### Which of the crystals of space group C2/m that contain oxygen has the volume per atom we want

We're looking among 11 crystals of space group C2/m that contain oxygen for one with a volume per atom of 12.33 Å³, to within 0.30 Å³. We work through them one by one, using AM05 in SIESTA.

The table below gives the mean atomic mass for all candidates, known in advance.

```
candidate   mean atomic mass (u)
V2Mn2O7                    29.43
MgSiO3                     20.08
Nb2O5                      37.97
LaMg2NbO6                  37.64
In2Si2O7                   36.16
Ba2LaNbO6                  60.25
LaTaO4                     63.98
ScTaO4                     48.32
Li3Ni2SbO6                 29.66
HfWO5                      63.19
YTaO4                      55.64
```

So to pick the next candidate, we lean on what earlier results show for crystals of space group C2/m that contain oxygen: those with a higher mean atomic mass mostly have a larger volume per atom.

1. First up is LaMg2NbO6: 13.58 Å³.
2. Since the result is above the target, we pick Li3Ni2SbO6 with its lower mean atomic mass of 29.66 u. That gives 9.47 Å³.
3. A straight line through the last two results puts the target at a mean atomic mass of about 35.21 u. The closest remaining candidate is In2Si2O7, at 36.16 u, and it gives 12.18 Å³.

So this is the crystal we were looking for.